Screening of crystals that contain molybdenum for a chosen value of the density

The aim is to find, among 10 crystals that contain molybdenum, one with a density of 7.39 g/cm³ to within 0.30 g/cm³. I compute the density for one candidate at a time using HSE06 in the unnamed code.

Each candidate's mean atomic mass is known in advance, as listed in the following table.

<table>
<tr><th>candidate</th><th>structure</th><th>mean atomic mass (u)</th></tr>
<tr><td>Ta2WMo</td><td>Heusler</td><td>160</td></tr>
<tr><td>VMoN</td><td>Imma</td><td>54</td></tr>
<tr><td>Al5Mo</td><td>R32</td><td>38</td></tr>
<tr><td>VMoSi4</td><td>Cmme</td><td>43</td></tr>
<tr><td>WMoSiGe3</td><td>Amm2</td><td>88</td></tr>
<tr><td>GaMo2C</td><td>R3m</td><td>68</td></tr>
<tr><td>TiMoSi4</td><td>C2/m</td><td>43</td></tr>
<tr><td>HfMoSi2C4</td><td>P3m1</td><td>47</td></tr>
<tr><td>Nb2Fe3Mo</td><td>R-3m</td><td>75</td></tr>
<tr><td>Pd3Rh5Mo</td><td>Imm2</td><td>103</td></tr>
</table>

Since earlier results for crystals that contain molybdenum mostly pair a higher mean atomic mass with a higher density, I use the mean atomic mass to pick which candidate to try.

I begin with TiMoSi4 and find a density of 5.22 g/cm³. Too low. A crystal with a higher mean atomic mass comes next, namely GaMo2C at 68 u, which gives 8.74 g/cm³. The last two results, joined by a straight line, place the target at a mean atomic mass of roughly 58 u. I take VMoN, whose mean atomic mass of 54 u is closest, and obtain 8.18 g/cm³. With the result above the target, I move to HfMoSi2C4, whose mean atomic mass of 47 u is lower. The calculation gives 6.45 g/cm³. I stopped the search once no untried candidate remained with mean atomic mass between 47 u and 54 u, the range implied by my results and by the search rule. In total I made four runs. The closest I came was VMoN's 8.18 g/cm³.